# Screening crystals of three elements by elastic constant C11

The task: among 8 crystals of three elements, find one with an elastic constant C11 of 258.6 GPa, within 10.0 GPa. Each candidate is calculated in turn with PBE in the unnamed plane-wave code.

We start from earlier calculations. They give the following volume per atom for the candidates.

```
candidate  structure  volume per atom (Å³)
MgCoO3           R-3                  9.63
Cs2TiCl6       Fm-3m                 33.07
Pb4TeSe3         R3m                 31.97
ScGaN2          R-3m                 10.60
LaSiGe         I-4m2                 23.10
ZrNiP2        P4/nmm                 14.60
InBO3           R-3c                 10.88
Al2GaN3         P3m1                 11.03
```

A rule from earlier results applies to crystals of three elements. Those with a larger volume per atom mostly have a lower elastic constant C11. So the volume per atom guides the choice.

We start with ScGaN2. The result is 398.2 GPa. Above target, so the search turns to a larger volume per atom. LaSiGe has 23.10 Å³ and gives 95.9 GPa. The linear estimate is a volume per atom of about 16.37 Å³. Nearest among the rest is ZrNiP2, with 14.60 Å³. Its result is 257.3 GPa. Close enough. This is the crystal with a result near 258.6 GPa, and no more candidates are needed.